Calculations with PBEsol+D3(BJ), run in GPAW 26.7.0, are used here to find which of 12 single layers has an effective electron mass of 0.22 mₑ, within a tolerance of 0.02 mₑ, testing one candidate at a time. The crystal structures used here had been relaxed beforehand with a different method, r2SCAN+D3(BJ). Earlier calculations already provide the band gap of each candidate, as listed below.

```
candidate     band gap (eV)
BiTeI                  1.56
CdCl2                  4.05
GaSb3Te2SeS3           0.58
Bi2Se3                 0.86
GeAsSe                 1.96
SnS2                   1.56
GaInS2                 1.91
PbI2                   2.54
MgZnI4                 2.31
BiBr3                  2.90
InSe                   1.55
CdI2                   2.41
```

For single layers, earlier results suggest a useful rule: where the band gap is larger, the effective electron mass is mostly larger too. This helps decide which candidate to try.

The first candidate is BiTeI, whose effective electron mass comes out at 0.19 mₑ. Too low, so we move to a larger band gap. The choice is GaInS2, whose band gap is 1.91 eV, and its result is 0.21 mₑ. The target of 0.22 mₑ has now been reached closely enough, and this crystal ends the search after two runs.